## Tuning the volume per atom of Y3AlO6 (R3) through the biaxial strain in the (0001) plane

The task is to find the biaxial strain in the (0001) plane at which Y3AlO6 (R3) has a volume per atom of 12.988 Å³. A deviation of 0.020 Å³ is allowed. Each run uses CHGNet 0.3.0 in the chgnet package. Settings in between cannot be run. The allowed settings are -1.6, -0.8, 0, +0.8 and +1.6 %.

We start at -1.6 %. The result is 12.744 Å³. The result so far is too low. We know that stretching a crystal usually gives it more volume. So the next run uses 0 %. It gives 12.905 Å³.

A linear estimate from the last two runs points to about +0.82 %. We take the nearest setting, +0.8 %. The result is 12.980 Å³. The value lies within the tolerance. We stop after three runs.